There are 11 crystals that contain gallium to choose from. We look for one with a band gap of 1.0 eV, within 0.1 eV. The band gap is calculated with LDA in GPAW 26.7.0, one candidate at a time. We start from known values. The table shows the mean nearest-neighbour distance of each candidate, taken from earlier calculations.

```
candidate	structure	mean nearest-neighbour distance (Å)
GaIn3Se3S	P3m1	2.54
GaBAsP	P3m1	2.14
GaCuO2	P6_3/mmc	1.87
GaSb	Immm	2.80
Li3Ga	Fm-3m	2.68
Al5GaP2N4	P31m	1.96
GaSbTeSe2	R3m	2.71
AlGa2InP4	P-4m2	2.38
AlGaTeSe	P3m1	2.51
GaCuTeSe	I2_12_12_1	2.43
Al2Ga2AsP3	Amm2	2.36
```

We know something about crystals that contain gallium from earlier results. When their mean nearest-neighbour distance rises, their band gap mostly falls. So a candidate with a larger mean nearest-neighbour distance likely has a smaller band gap.

1. We start with GaIn3Se3S. The result is 0.4 eV.
2. We are below the target. Next is GaBAsP, with a smaller mean nearest-neighbour distance of 2.14 Å. Its result is 0.0 eV.
3. Here the rule of thumb does not hold. The result for GaBAsP went the wrong way. The mean nearest-neighbour distance is not the only thing that counts. We try further candidates. We are below the target. Next is GaCuO2, with a smaller mean nearest-neighbour distance of 1.87 Å. Its result is 1.0 eV.

The value agrees with 1.0 eV within the tolerance. So this crystal is the one we wanted.